At which biaxial strain in the (001) plane does the in-plane stress of TiCoF6 (P4/mmm) reach −2.87 GPa, within 0.30 GPa? Calculations with PET-OMat-S in UPET are used to find out. The available settings are limited to -1.6, -0.8, +0.8 and +1.6 %.

The first run, at +1.6 %, gives 2.30 GPa.

So far the result is too high, and more stretching needs more tensile stress. That points to −0.8 %, and the run there gives −1.40 GPa.

By a linear estimate from the last two points, the target sits at about −1.75 %. The run at −1.6 %, the closest available, gives −2.97 GPa.

With −2.97 GPa at −1.6 %, the target of −2.87 GPa is met, after three runs.